Finding a target shear modulus among crystals of space group Cm that contain nitrogen

Among 13 crystals of space group Cm that contain nitrogen, we looked for one with a shear modulus of 97.86 GPa, within 4.00 GPa. The shear modulus was calculated with MACE-MPA-0 in MACE, candidate by candidate. Earlier calculations gave the formation energy of each candidate. The table lists them.

| candidate | formation energy (eV/atom) |
|---|---|
| Ta3Nb2N5 | -1.095 |
| Ga2In3As3N2 | -0.094 |
| Sc3Ga2InN6 | -0.939 |
| Sc2AlGa3P3N3 | -0.798 |
| Nb4CN3 | -0.824 |
| Ta3VN5 | -1.069 |
| ZrTaNb5N7 | -1.074 |
| CrMoCN | -0.203 |
| Sc4AlInN6 | -1.414 |
| Zr2HfSi2GeN8 | -0.923 |
| Zr2Nb3Si2N3 | -0.893 |
| Zr3Ti3MoN7 | -1.512 |
| AlGa7As5N3 | -0.236 |

Earlier results for crystals of space group Cm that contain nitrogen showed a pattern. Those with a higher formation energy mostly had a lower shear modulus. This guided the choice. The search began with Sc4AlInN6, which gave 135.19 GPa. The result was above the target. We chose Ta3VN5, whose formation energy was higher at -1.069 eV/atom. It gave 98.45 GPa. That was within the tolerance, so this crystal was the one sought. No more crystals were tried.